Among 10 crystals of space group P2_13, one with a volume per atom of 21.7 Å³, within 0.4 Å³, was sought. Each candidate was calculated in turn with MACE-MPA-0 in MACE. The mean atomic mass of every candidate was already known and is listed below.

| candidate | mean atomic mass (u) |
|---|---|
| HfSn | 148.6 |
| NiSbS | 70.8 |
| PtSnSe | 130.9 |
| RhSbSe | 101.2 |
| OsSi | 109.2 |
| CrGe | 62.3 |
| PdGe | 89.5 |
| PdSi | 67.3 |
| PdTeSe | 104.3 |
| PdSnSe | 101.4 |

In earlier results for crystals of space group P2_13, those with a higher mean atomic mass mostly also had a larger volume per atom, and this trend guided the search.

The search began with OsSi, whose volume per atom came out as 13.5 Å³. Being too low, this pointed to a crystal with a higher mean atomic mass. The choice was HfSn, with 148.6 u, and it gave 22.7 Å³. Since the value was too high, PtSnSe was calculated next, as its mean atomic mass of 130.9 u was lower. The result was 21.6 Å³. With this, the crystal matching 21.7 Å³ had been found, after three runs.